**Screening crystals of space group I4/mmm by shear modulus**

Question: which of 15 crystals of space group I4/mmm reaches a shear modulus of 110 GPa, within 6 GPa? I answer it one calculation at a time, with PBE in the unnamed code.

Known mean nearest-neighbour distances of the candidates, from earlier calculations:

\begin{tabular}{lr}
\hline
candidate & mean nearest-neighbour distance (Å) \\
\hline
Sc3In2N5 & 2.25 \\
SnPb6Se7 & 3.08 \\
Sc4GaN5 & 2.20 \\
YScPb & 3.15 \\
Zr2N2O & 2.05 \\
Sc4AlN5 & 2.15 \\
Ba4TaNbAl2O12 & 2.15 \\
BaMnBiP & 2.89 \\
Cs4RbCa2As3 & 3.49 \\
Y2Al5In & 3.06 \\
Sc4InN5 & 2.24 \\
TaW3Si8 & 2.64 \\
Cs2Pb2I5Br & 3.39 \\
Sc3BN4 & 1.89 \\
Fe4Co3Ni & 2.46 \\
\hline
\end{tabular}

I rely on a trend seen in earlier results for crystals of space group I4/mmm: a larger mean nearest-neighbour distance usually means a lower shear modulus. The first calculation, for Y2Al5In, gives 56 GPa. Below target. The next choice is Fe4Co3Ni, with a smaller mean nearest-neighbour distance of 2.46 Å, giving 65 GPa. That is below the target. Next is Zr2N2O, with a smaller mean nearest-neighbour distance of 2.05 Å. Result: 39 GPa. Zr2N2O went the wrong way, contrary to the rule of thumb. The mean nearest-neighbour distance does not decide everything. The search goes on. Because the result lies below the target, the choice falls on a crystal with a smaller mean nearest-neighbour distance, namely Sc3BN4 (1.89 Å). The calculated value is 113 GPa. That matches 110 GPa, so the search ends here.